Biaxial strain in the (0001) plane as a means of setting the in-plane stress of Al3GaO6 (R3)

The question addressed here is what biaxial strain in the (0001) plane gives Al3GaO6 (R3) an in-plane stress of −13.9 GPa, within 1.0 GPa. It is answered by a sequence of PBE calculations in VASP 6.6.1. Calculations are available only at the following settings: -2.4, -1.2, +1.2 and +2.4 %.

The first run, at +1.2 %, gives 6.0 GPa.

So far the result is too high. It is known that more stretching needs more tensile stress. The search therefore moves to −2.4 %, which yields −13.5 GPa.

The result is within the tolerance, so no further run is needed. In total, two runs were made.